Screening of crystals of space group Cm that contain selenium for band gap

Calculations with LDA in Quantum ESPRESSO, made for one candidate at a time, are used to identify which of 10 crystals of space group Cm that contain selenium has a band gap of 0.29 eV, within 0.03 eV. The geometries come from an earlier relaxation with PBE+D3(BJ). The mean atomic mass is already known for every candidate and is listed below.

| candidate | mean atomic mass (u) |
|---|---|
| MoSeS | 68.99 |
| MoTeSe | 100.84 |
| AlGaIn4Se3S3 | 74.09 |
| HgSnSe2 | 119.31 |
| Zr2TeSe2S | 83.34 |
| Sn3Se2S4 | 71.37 |
| ReMoSe4 | 99.67 |
| TaNbV2Se10 | 83.25 |
| Re4Se5S3 | 102.99 |
| Pt3Se4S2 | 107.25 |

Among crystals of space group Cm that contain selenium, a higher mean atomic mass has mostly gone with a smaller band gap in earlier results. The choice of candidate follows this.

Calculation begins with MoSeS, which gives 0.63 eV. A higher mean atomic mass is needed after this high result, and Zr2TeSe2S, at 83.34 u, is calculated next, giving 0.00 eV. Joining the last two results by a straight line gives a mean atomic mass of roughly 76.73 u for the target. With a mean atomic mass of 74.09 u, AlGaIn4Se3S3 is the closest of those left, and its result is 1.16 eV. A straight line through the last two results places the target at a mean atomic mass of about 81.03 u. Of the remaining candidates, TaNbV2Se10 comes closest (83.25 u), and it gives 0.27 eV. In total four runs were needed to find the crystal that was looked for.